# Finding a target mean nearest-neighbour distance within crystals that contain vanadium

Using PBEsol in the unnamed code, I calculate the mean nearest-neighbour distance of 11 crystals that contain vanadium one at a time until one gives 2.88 Å within 0.03 Å. I already have the mean atomic mass for every candidate, as listed here.

| candidate | mean atomic mass (u) |
|---|---|
| Sc3V3N8 (P-6) | 29 |
| TiVSi (P4/nmm) | 42 |
| VSiGe (I4mm) | 51 |
| ErVC2 (R-3m) | 61 |
| VH2 (fluorite) | 18 |
| Ca3V2O8 (C2/m) | 27 |
| NbVN2 (Cmc2_1) | 43 |
| VSi (rock salt) | 40 |
| VSnO4 (Cmmm) | 39 |
| Ti2Ta3V2C7 (R-3m) | 59 |
| VAu7 (Fm-3m) | 179 |

My choice was guided by earlier results for crystals that contain vanadium. In these, a higher mean atomic mass mostly comes with a larger mean nearest-neighbour distance.

Ti2Ta3V2C7 comes first, and its mean nearest-neighbour distance is 2.15 Å. That is too low, so I take a crystal with a higher mean atomic mass next: VAu7, with 179 u. It gives 2.88 Å. This is the crystal I was looking for.